Biaxial strain in the (010) plane and the in-plane stress of ZrHf3 (Pmm2)

Search log for ZrHf3 (Pmm2): which biaxial strain in the (010) plane gives an in-plane stress of 4.79 GPa, with a tolerance of 0.50 GPa? Each point is a PBEsol calculation in the unnamed plane-wave code. Available settings for the runs: -2.4, -1.2, +1.2 and +2.4 %, and no others.

First run at -1.2 %: -2.44 GPa. Because more stretching needs more tensile stress, a value that is too low means stepping toward +2.4 %. Result: 4.45 GPa. This meets the tolerance. Search finished.